To find which of 12 tin-doped crystals that contain titanium has a substitution energy of -0.8 eV within 0.2 eV, calculations with MACE-MPA-0 in MACE were carried out candidate by candidate.

For each candidate, the distance to the site's neighbours is known from previous calculations and is shown in the table below.

```
candidate   crystal structure                      defect  mean distance to neighbours (Å)
TiSiGe                   F222  Sn-doped, cell of 36 atoms                            2.826
Sr2TiTaO6              P4/mmm  Sn-doped, cell of 40 atoms                            2.052
ZrHf2Ti2N5                R3m  Sn-doped, cell of 40 atoms                            2.281
TiN                 rock salt  Sn-doped, cell of 32 atoms                            2.156
Ti5Se4                   I4/m  Sn-doped, cell of 27 atoms                            2.853
TiAl2O5                  Cmcm  Sn-doped, cell of 48 atoms                            2.068
Ti                     P6/mmm  Sn-doped, cell of 36 atoms                            2.995
ZrTi2N3                 P-3m1  Sn-doped, cell of 24 atoms                            2.239
TiPt3              Cu3Au type  Sn-doped, cell of 32 atoms                            2.836
ZrTiN2                   R-3m  Sn-doped, cell of 28 atoms                            2.206
Ti5CN4                   I4/m  Sn-doped, cell of 30 atoms                            2.175
Ti2NbN3                I4/mmm  Sn-doped, cell of 30 atoms                            2.151
```

The selection was guided by earlier results for tin-doped crystals that contain titanium, in which a larger distance to the site's neighbours is mostly accompanied by a lower substitution energy.

1. The first candidate is Sn-doped ZrTiN2, whose substitution energy was calculated as 5.9 eV.
2. Too high a result led to the choice of a crystal with a larger distance to the site's neighbours, namely Sn-doped Ti (2.995 Å), which yielded -0.9 eV.

This crystal is thus the one that was looked for, and no further candidates were calculated.